# The density of states near the Fermi level across films that contain yttrium and the choice of a candidate

The aim of this numerical experiment is to find, among 10 films that contain yttrium, one whose density of states near the Fermi level is 0.9 states/eV per atom within 0.1 states/eV per atom. The density of states near the Fermi level is calculated with PBEsol in the unnamed plane-wave code, one candidate at a time.

The following table lists the mean nearest-neighbour distance of each candidate, as known from earlier calculations.

```
candidate           crystal structure                     film  mean nearest-neighbour distance (Å)
Y2Ni2Ge(100)                        –   8 Å, Ni at the surface                               2.5461
Th3Y(111)                  Cu3Au type                   11.5 Å                               3.4180
YNi(001)                            –  11 Å, Ni at the surface                               2.5858
YRu2Si2(100)                   I4/mmm                    6.2 Å                               2.4873
Y3Ga3Ni2Pt4(10-10)                  –  11 Å, Ni at the surface                               2.5842
Y4CrNi3(001)                        –  11 Å, Cr at the surface                               2.6571
LaYFe2Si2(100)                      –    8 Å, Y at the surface                               2.3963
YCu2(100)                        Imma                    8.5 Å                               2.5601
LaY(001)                            –  10 Å, La at the surface                               3.5168
YSc(001)                            –  10 Å, Sc at the surface                               3.2554
```

For films that contain yttrium, earlier results indicate that a larger mean nearest-neighbour distance mostly comes with a higher density of states near the Fermi level, so the next candidate is picked accordingly.

As the first candidate we take Y2Ni2Ge(100). Its density of states near the Fermi level comes out at 0.7 states/eV per atom. The result is below the target, so we continue with Y4CrNi3(001), a candidate with a larger mean nearest-neighbour distance (2.6571 Å), and obtain 0.9 states/eV per atom. This lies within the tolerance around the target of 0.9 states/eV per atom, so this crystal is the one sought, found after two runs.